Out of 14 crystals that contain chromium, which one has a density of states near the Fermi level of 0.33 states/eV per atom, to within 0.02 states/eV per atom? I calculated the candidates one by one with LDA in SIESTA 5.4.2. Before these calculations, the structures had been relaxed with a different method, PBE.

Here is the mean atomic mass of every candidate, which is already available.

| candidate | structure | mean atomic mass (u) |
|---|---|---|
| Nb2CrN3 | Immm | 46.64 |
| VCrS2O2 | Cmmm | 33.18 |
| TaCrAlC | P6_3mc | 67.98 |
| CrFeAs | P-62m | 60.92 |
| TiCrMoN3 | P3m1 | 39.64 |
| HfCrF6 | Fm-3m | 43.06 |
| HfCr2N3 | I4/mmm | 54.08 |
| CrPS2O2 | Cmmm | 29.85 |
| TiCrP | P-62m | 43.61 |
| Ti4CrN5 | R-3m | 31.35 |
| Cr2MoSn6 | C222 | 101.36 |
| CrWN2 | I4mm | 65.96 |
| CrP | Pnma | 41.48 |
| CrO2 | P4_2/mnm | 28.00 |

Among crystals that contain chromium, the earlier results show a trend: a higher mean atomic mass mostly comes with a higher density of states near the Fermi level. This tells us where to look.

First up is TiCrMoN3, and its density of states near the Fermi level is 0.49 states/eV per atom. That is too high, so the next candidate should have a lower mean atomic mass: CrO2, with 28.00 u. It gives 0.26 states/eV per atom. From a straight line through the two most recent results, the target should sit at a mean atomic mass of about 31.54 u. The best match left is Ti4CrN5 at 31.35 u, giving 0.46 states/eV per atom. Too high, so the next choice is CrPS2O2, whose mean atomic mass is lower at 29.85 u. The result is 0.38 states/eV per atom. So the search stops here without a hit. From what we have computed and the rule we followed, the mean atomic mass of the wanted crystal should lie between 28.00 u and 29.85 u. None of the remaining untried candidates lies there, and the nearest value we found was 0.38 states/eV per atom, for CrPS2O2.